This search uses r2SCAN in the unnamed plane-wave code to find out at which biaxial strain in the (0001) plane the volume per atom of NbSi6C7 (R3m) comes to 11.08 Å³, within 0.03 Å³. For this, the options are -1, 0, +1 and +2 %, with nothing outside that list.

We start at 0 %, which gives 10.89 Å³. The value so far is too low. Since stretching a crystal usually gives it more volume, the next run uses +2 %, which gives 11.27 Å³.

A linear estimate from the last two runs points to about +1.0 %. The closest setting we can use is +1 %, and it gives 11.08 Å³. This is close enough to 11.08 Å³, and the search ends.